Searching crystals of space group I4/mmm for a target effective hole mass

Looking among 8 crystals of space group I4/mmm for an effective hole mass of 1.51 mₑ within 0.04 mₑ. Effective hole mass is calculated for one candidate at a time, with r2SCAN in VASP 6.6.1. Band gap for each candidate, from earlier calculations:

| candidate | band gap (eV) |
|---|---|
| Y2GaN3 | 1.157 |
| Sr2ZrO4 | 3.752 |
| Sr2SnO4 | 3.534 |
| Cs2AgBiI4Br2 | 1.224 |
| Al2GaN3 | 3.256 |
| Ca2GeO4 | 3.922 |
| Ba2HfSe4 | 0.837 |
| Cs2Pb2Br5Cl | 2.066 |

Earlier results for crystals of space group I4/mmm show that those with a larger band gap mostly have a larger effective hole mass. This guides the choice.

Beginning with Sr2SnO4, the result is 1.39 mₑ. The result is too low, so Sr2ZrO4 follows, its band gap larger at 3.752 eV. Result 1.52 mₑ. This is the crystal sought, found after two runs.